Using the chgnet package at the CHGNet 0.3.0 level, we search for the biaxial strain in the (0001) plane that brings the mean nearest-neighbour distance of Li2ZrF6 (P-31m) to 2.0553 Å within 0.0005 Å. The accessible settings are limited to -1, -0.5, 0, +0.5 and +1 %.

We start at 0 % and obtain 2.0536 Å.

At this stage the result is too low. It is known that stretching a crystal usually moves its atoms apart. The search therefore moves to +0.5 %, which yields 2.0552 Å. Agreement with the target of 2.0553 Å is within the tolerance, which concludes the search after two runs.